### Finding the biaxial strain in the (111) plane that gives SiC2N4 (Pn-3m) a target minimum direct gap

Using LDA in GPAW, I searched for the biaxial strain in the (111) plane that gives SiC2N4 (Pn-3m) a minimum direct gap of 4.201 eV, within 0.006 eV. The crystal structures had been relaxed with HSE06 before these calculations. I can give results for 0, +1.2, +2.4 and +3.6 % only, since these are the settings at which runs are possible.

I start at 0 %, which gives 4.238 eV. At the extreme setting used first, the computed value is too high. The remaining settings lie on a single side, and +2.4 % is taken next. It gives 4.199 eV. This is within the tolerance, so I stopped after two runs. Between the runs, interpolation gives about +2.28 % for exactly 4.201 eV.